Adjusting strain along [110] under uniaxial stress to set the maximum zone-centre phonon frequency without LO shift of SrB6 (Pm-3m)

The question was at which strain along [110] under uniaxial stress the maximum zone-centre phonon frequency without LO shift of SrB6 (Pm-3m) reached 1219.2 cm⁻¹, within 1.0 cm⁻¹. It was answered with r2SCAN calculations in GPAW 26.7.0. Runs were available for -2.25, -1.5, -0.75 and 0 %, and only for these.

At 0 %, the starting point, the result was 1205.0 cm⁻¹. With the first run at the end of the range and its value too low, only one direction was left to search. The run at -1.5 % followed and returned 1218.7 cm⁻¹. With this the target of 1219.2 cm⁻¹ was met within the tolerance, and the search stopped.